To identify which of 17 crystals that contain bromine had a density of 6.7 g/cm³ within 0.2 g/cm³, the candidates were calculated individually with PBE in VASP 6.6.1.

The following table gives the mean atomic mass of each candidate, which was known before the search began.

```
candidate            mean atomic mass (u)
TiBrF3 (P6_3mc)                        37
MoBr6 (C2/m)                           82
MoBr3 (Fm-3m)                          84
Dy3Br (Cu3Au type)                    142
Bi3Br2 (R-3c)                         157
Sn2H3Br (P-4m2)                        53
BaBr (P4/mmm)                         109
Be3Br2 (R-3c)                          37
B3Br (R-3)                             28
LiBr (wurtzite)                        43
B2Br (P6_222)                          34
In2Hg2IBr3 (P4/mmm)                   125
Si2Br3 (P-3m1)                         59
SiBBr (P6_3mc)                         40
Sc3B2Br3 (P-6m2)                       50
Be2Br (Pnnm)                           33
Cs2SrBr4 (P4/mmm)                      96
```

In earlier results for crystals that contain bromine, crystals whose mean atomic mass was higher mostly also had a higher density. Candidates were chosen with this in mind.

The first candidate was Sc3B2Br3, whose density came out as 3.9 g/cm³.

The value lay below the target, so the search moved to a higher mean atomic mass. For In2Hg2IBr3, with 125 u, the calculation gave 4.5 g/cm³.

As the value fell short of the target, the next candidate was Bi3Br2, whose mean atomic mass was higher at 157 u. The result was 6.6 g/cm³.

The crystal was therefore the one sought, and the search concluded.